This section records a search among 11 crystals of three elements for one with a volume per atom of 21.2 Å³, within 0.4 Å³. Each candidate was calculated in turn with PBE in VASP. The table below gives the known mean atomic mass of every candidate.

| candidate | structure | mean atomic mass (u) |
|---|---|---|
| Ni3RuSi8 | P4/mmm | 42 |
| ScNiSn | Pnma | 74 |
| FeNiO3 | R-3 | 33 |
| Cd3SeS2 | I4/mmm | 80 |
| SrNi2Sn2 | P4/nmm | 88 |
| Zr3Hf2S10 | I4/mmm | 63 |
| Na5Li3O4 | P-43m | 17 |
| Co3Pt2W5 | P4/mmm | 149 |
| Hf2CrN3 | I4/mmm | 75 |
| Lu4FeGe8 | Pmm2 | 103 |
| Ho2Ni14Sn3 | R-3m | 79 |

For crystals of three elements, earlier results indicate that a higher mean atomic mass mostly goes with a larger volume per atom, and I chose the candidates with this in mind.

My first calculation was for Na5Li3O4. The result is 12.5 Å³. The result lies below the target, so the next candidate was SrNi2Sn2, with a higher mean atomic mass of 88 u. Its result is 21.2 Å³. The candidate SrNi2Sn2 gives 21.2 Å³ and meets the target of 21.2 Å³, after two runs.